To find the biaxial strain in the (001) plane at which HfTiSi2O8 (I-4m2) has a density of 5.49 g/cm³ (within 0.02 g/cm³), I ran a series of PBE calculations with VASP 6.6.1. Keep in mind that the available settings are limited to -2.4, -1.2, 0, +1.2 and +2.4 %.

Starting at +2.4 %, the calculation yields 5.24 g/cm³. At this point the result is too low. We know that stretching a crystal usually lowers its density, so the search moves to 0 %, and that run gives 5.41 g/cm³. A linear estimate from the last two results points to roughly −1.1 %. Running at −1.2 %, the nearest setting to that, gives 5.49 g/cm³. This is close enough to the target of 5.49 g/cm³, and the search ends after three runs.